Picking one of the crystals of three elements by its minimum direct gap

This section searches 11 crystals of three elements for one with a minimum direct gap of 4.932 eV. A deviation of 0.100 eV is allowed. Each candidate is calculated separately with MS1 in VASP.

For each candidate, the mean nearest-neighbour distance is already known from earlier work. The table shows these values.

| candidate | mean nearest-neighbour distance (Å) |
|---|---|
| Sc3GaN4 (Cmmm) | 2.21 |
| Ga3As2P (I-4m2) | 2.43 |
| BeGeN2 (I-42d) | 1.79 |
| Sc2Ge2O7 (C2/m) | 1.81 |
| MgZn3Se4 (P3m1) | 2.47 |
| LaAlSe3 (R-3c) | 2.63 |
| Ca2ZrO4 (I4/mmm) | 2.11 |
| Al2GeSe (I-42d) | 2.47 |
| LiMgN (half-Heusler) | 2.14 |
| MgGeP2 (I-42d) | 2.39 |
| GeSn3O8 (Pmmm) | 2.00 |

Earlier results for crystals of three elements show a trend. Those with a larger mean nearest-neighbour distance mostly have a smaller minimum direct gap. We use this to guide the choice.

The first candidate is Ca2ZrO4. Its minimum direct gap comes out as 3.895 eV. The value lies below the target. A crystal with a smaller mean nearest-neighbour distance is therefore next. This is Sc2Ge2O7, at 1.81 Å. The result is 4.983 eV. The target of 4.932 eV is met within the tolerance. The search over crystals took two runs.